The question considered here is which of 8 crystals that contain aluminium reaches a formation energy of -0.392 eV/atom to within 0.050 eV/atom. Calculations in MACE 0.3.16 with MACE-MPA-0+D3(BJ) address it, candidate by candidate. The following table lists the known mean atomic mass of each candidate.

```
candidate          mean atomic mass (u)
Al2SeS (P3m1)                     41.25
Al3GaIn2N6 (Cm)                   38.70
YScAl2N4 (R-3m)                   30.48
GaAlAs2 (P3m1)                    61.64
AlGa2As2P (Imm2)                  57.87
Al4TeSe2S (P31m)                  53.19
AlGaIn3P5 (Pm)                    59.60
ScAlN2 (I4_1/amd)                 24.99
```

As earlier results for crystals that contain aluminium show, those with a higher mean atomic mass mostly have a higher formation energy as well, and this relationship informs the order in which candidates are examined.

1. The calculation for ScAlN2, taken first, gives -1.653 eV/atom.
2. To raise the result, a candidate with a higher mean atomic mass is selected, namely AlGa2As2P (57.87 u). It yields -0.389 eV/atom.

This crystal is therefore the one that was sought, and the search ends after two runs.